This search looks for the biaxial strain in the (001) plane that gives WMoSb2P2 (Cm) a mean nearest-neighbour distance of 2.499 Å, within 0.001 Å. Each run is a calculation with MACE-MPA-0 in MACE 0.3.16. Runs were possible at a fixed set of values, namely -2.4, -1.2, 0, +1.2 and +2.4 %.

A first run at +1.2 % returns 2.490 Å.

So far the value is too low. Physics tells us that stretching a crystal usually moves its atoms apart. That points the search toward +2.4 %. The run there gives 2.499 Å. This meets the target closely enough, and the search ends.